The aim is to find the strain along [111] under uniaxial stress at which the density of ZnS (zinc blende) reaches 4.184 g/cm³, within 0.004 g/cm³. Calculations with PBEsol in VASP 6.6.1 are used to answer this. Runs can be carried out at -2, -1, 0, +1 and +2 %, and at no other settings.

The first run, at -2 %, gives 4.249 g/cm³. It is known that stretching a crystal usually lowers its density. With the current value too high, the search therefore continues at -1 %, where the result is 4.227 g/cm³. From a straight line through the latest two points, the target is expected at about +1.0 %. The next run therefore uses +1 %, the closest available setting, and yields 4.184 g/cm³. Since the target of 4.184 g/cm³ is met within the tolerance, the search stops here.